# Finding the biaxial strain in its plane that gives TiSnSe4 (single layer) a set film height

At which biaxial strain in its plane does the film height of TiSnSe4 (single layer) come to 3.09 Å, within 0.01 Å? We find out with PBEsol in the unnamed code. We restrict the search to the settings we can compute, which are -1.5, -0.75, 0, +0.75 and +1.5 %.

Run one uses 0 % and yields 3.14 Å.

This is above the target. We do not yet know the direction, so a second run at -0.75 % follows. It yields 3.17 Å.

A straight line through the last two runs reaches the target at about +1.25 %. The nearest available setting is +1.5 %. It gives 3.09 Å.

This meets the target of 3.09 Å. The search ends.